# Search among crystals that contain titanium for a target elastic constant C44

Starting from 10 crystals that contain titanium, candidates were calculated one by one with r2SCAN in the unnamed plane-wave code to find one with an elastic constant C44 of 126.68 GPa, within 5.00 GPa.

The formation energy of each candidate was known from earlier calculations and is listed below.

| candidate | structure | formation energy (eV/atom) |
|---|---|---|
| Ti2VCN2 | I4/mmm | -1.49 |
| Li2TiAl | Heusler | 0.09 |
| Ti3Al2W3 | R32 | -0.17 |
| TiAlAg | P3m1 | -0.04 |
| Sc3TiN4 | Pm-3m | -2.12 |
| ZrTiC2 | I4_1/amd | -0.97 |
| TiWGe2 | P4mm | -0.14 |
| TiC | rock salt | -1.04 |
| TiTaRu2 | P4/mmm | -0.61 |
| TiAlIr | I4mm | -0.80 |

For crystals that contain titanium, earlier results indicated that the elastic constant C44 is mostly lower where the formation energy is higher. This was used to pick candidates.

The search began with TiTaRu2, whose elastic constant C44 came out as 95.27 GPa. Being too low, this pointed to a crystal with a lower formation energy. The choice was TiC, with -1.04 eV/atom, and it gave 190.81 GPa. The straight line through the two latest results met the target at a formation energy of about -0.75 eV/atom, and TiAlIr, at -0.80 eV/atom, was the nearest candidate left. It gave 110.43 GPa. From the last two results, a straight line pointed to a formation energy of about -0.85 eV/atom. The remaining crystal closest to this was ZrTiC2, with -0.97 eV/atom. Its result was 163.96 GPa. The search ended without a match. Based on the results obtained and the rule that guided the search, the wanted crystal was expected to have a formation energy between -0.97 eV/atom and -0.80 eV/atom, but none of the untried candidates fell in that range. The closest result was that of TiAlIr, at 110.43 GPa.